## Finding the strain along [110] under uniaxial stress at which SiC (zinc blende) reaches a target minimum direct gap

Using Quantum ESPRESSO 7.5 with PBEsol, runs at several settings were made to find the strain along [110] under uniaxial stress at which the minimum direct gap of SiC (zinc blende) is 4.30 eV, within 0.01 eV. Only the settings -2.4, -1.6, -0.8 and 0 % were available for the runs.

Starting at 0 %, the calculation returns 4.46 eV. Run one used an end setting and came out too high. That leaves settings on one side only. Next is −0.8 %, which gives 4.39 eV.

Drawing a straight line through the last two results, the target would be reached at about −1.83 %. The closest setting available is −1.6 %, and it gives 4.30 eV. Since this result lies within the tolerance, the search was complete after three runs.

The table below lists all of the runs described above, in the order in which they were carried out.

```
strain (%),minimum direct gap (eV)
0,4.46
-0.8,4.39
-1.6,4.30
```